The question for Al2Ni (Immm) is at which biaxial strain in the (001) plane its volume per atom reaches 13.317 Å³, within 0.010 Å³. We are answering it with PBE calculations in VASP. We can carry out the calculations at -2.4, -1.6, -0.8 and 0 %, and at no other settings.

We started at 0 % and got 13.515 Å³. Our current value is too high, and stretching a crystal usually gives it more volume. That tells us which side to search, so the next setting was -0.8 %, giving 13.416 Å³.

From the last two points, a straight line hits the target at roughly -1.60 %. The closest setting on offer is -1.6 %, with a result of 13.360 Å³. Drawing a straight line through the last two results puts the target near -2.21 %. We ran the closest available setting, -2.4 %, and got 13.288 Å³. No setting meets the tolerance. The neighbours -2.4 % and -1.6 % bracket the target of 13.317 Å³, with -2.4 % nearer at 13.288 Å³. Drawing a straight line between their results, we would expect 13.317 Å³ at about -2.08 %.

The table below lists every run described above, in the order in which it was done.

| strain (%) | volume per atom (Å³) |
|---|---|
| 0 | 13.515 |
| -0.8 | 13.416 |
| -1.6 | 13.360 |
| -2.4 | 13.288 |